The question here is at which strain along [001] under uniaxial stress the mean nearest-neighbour distance of Cu3N (ReO3 type) reaches 1.8840 Å, within 0.0010 Å. Calculations with PBEsol in GPAW 26.7.0 are used to answer it. Only the settings -3.6, -2.4, -1.2 and 0 % were available for the runs.

At 0 %, the first run yields 1.8929 Å. It is known that stretching a crystal usually moves its atoms apart. With the present value too high, the next run therefore uses -1.2 %, which yields 1.8836 Å. The tolerance is satisfied at this point, which concludes the search.